We looked for the share of P replaced by N at which the density of TaNbP2 (C2) comes to 10.5 g/cm³, allowing a tolerance of 0.1 g/cm³. Each run used PBEsol in VASP. Bear in mind that we can only look at 0, 33.3, 66.7, 83.3 and 100 %, since those are the settings for which runs can be done here.

Starting from 0 %, the first result is 9.0 g/cm³. The first run sat at one end of the available settings and its value came out too low. That leaves only the settings on one side, so the next run uses 33.3 %, which gives 9.6 g/cm³. A straight line through the last two runs reaches the target at about 83 %. The nearest available setting is 83.3 %, which gives 11.1 g/cm³. From the last two runs, a linear estimate places the target at about 63 %. At 66.7 %, the closest available setting, the result is 10.5 g/cm³. The run at 66.7 % gives 10.5 g/cm³, which lies within tolerance of the target, so the search stops after four runs.